Which of 12 crystals of space group I4mm has a shear modulus of 85 GPa, to within 6 GPa? I answer it with PET-OMAD-S in UPET 0.3.1, one candidate after another. Earlier calculations give the mean nearest-neighbour distance for each candidate, listed below.

| candidate | mean nearest-neighbour distance (Å) |
|---|---|
| SrGa3Pt | 2.6446 |
| TiTaVC3 | 2.0797 |
| SrAuGe3 | 2.7218 |
| Ba4BiSb | 3.5483 |
| K4Li4TeS3 | 2.7632 |
| SrAgGe3 | 2.7408 |
| SrMg2InGe | 2.8680 |
| Zr2Hf2Si4SeS3 | 2.5982 |
| Ba3Zr2Te3S4 | 2.7560 |
| SrCuGe3 | 2.6111 |
| AlIn6As2P5 | 2.6115 |
| VW3Si7Ge | 2.5614 |

Among crystals of space group I4mm, a larger mean nearest-neighbour distance mostly goes with a lower shear modulus, according to earlier results. That guides which candidate I try. First comes TiTaVC3. Its shear modulus is 175 GPa. Too high, so I move to a larger mean nearest-neighbour distance. Zr2Hf2Si4SeS3 has 2.5982 Å and comes out at 83 GPa. It falls within the tolerance, so this crystal is the one, found after two runs.